**Biaxial strain in the (0001) plane as a control on the density of MgCdSiGeO6 (R3)**

Calculations with r2SCAN in VASP serve to locate the biaxial strain in the (0001) plane at which MgCdSiGeO6 (R3) reaches a density of 5.607 g/cm³, within 0.020 g/cm³. Only the settings -3, -1.5, 0, +1.5 and +3 % were available for the runs.

The search begins at 0 %, with a result of 5.505 g/cm³. The value so far is too low. Since stretching a crystal usually lowers its density, the next setting is −1.5 %, which gives 5.616 g/cm³. This is within the tolerance, and the search ends after two runs. By interpolating between the runs, the setting that gives exactly 5.607 g/cm³ comes to about −1.38 %.